The question here is at which strain along [110] under uniaxial stress the mean nearest-neighbour distance of Sn2Pb3Te3Se2 (I4mm) reaches 3.0147 Å, within 0.0010 Å, and we answer it with PBE calculations in VASP 6.6.1. The calculations can only be carried out at -3, -1.5, 0, +1.5 and +3 %, so the answer has to come from among these settings.

The search begins at 0 %, where the value is 3.0330 Å. Our current value is too high. Physics points the way here: stretching a crystal usually moves its atoms apart. Following that, we moved to -1.5 % and obtained 3.0263 Å. A straight line through the last two runs reaches the target at about -4.1 %. The nearest available setting is -3 %, and it gives 3.0150 Å. This meets the tolerance, and the search is finished.